We seek the biaxial strain in the (001) plane at which the density of Nb3AsP2 (C2) reaches 6.99 g/cm³ within 0.02 g/cm³, using calculations with PBEsol in VASP 6.6.1. Calculations are available only at -1.6, -0.8, 0, +0.8 and +1.6 %.

Starting at -1.6 %, the result is 7.35 g/cm³.

The value so far is too high. Since stretching a crystal usually lowers its density, the next setting is -0.8 %, which gives 7.25 g/cm³.

A linear estimate from the last two runs puts the target at about +1.28 %. The nearest setting available is +1.6 %, which gives 6.98 g/cm³.

This is within tolerance of the target, and the search ends.

Below, each run is listed in the order in which it was carried out.

| strain (%) | density (g/cm³) |
|---|---|
| -1.6 | 7.35 |
| -0.8 | 7.25 |
| 1.6 | 6.98 |